What share of O replaced by N brings the lattice parameter c of SiO2 (rutile) to 2.6831 Å? We accept anything within 0.0020 Å and find it with LDA calculations in SIESTA 5.4.2. Keep in mind that runs are possible only at 0, 6.25, 12.5 and 25 %, and at no other setting.

First we try 6.25 %. The result is 2.6865 Å. The result is too high, and we need a second point to know which way to move. At 25 % we get 2.7204 Å.

Wrong direction. We turn around and try 0 %, which gives 2.6776 Å. There is no setting left to try. Between 0 % and 6.25 %, which are neighbours, the result passes 2.6831 Å, but both runs fall outside the tolerance. We report 6.25 % as the closest, with 2.6865 Å, and note that a straight line between the two results gives about 3.9 %.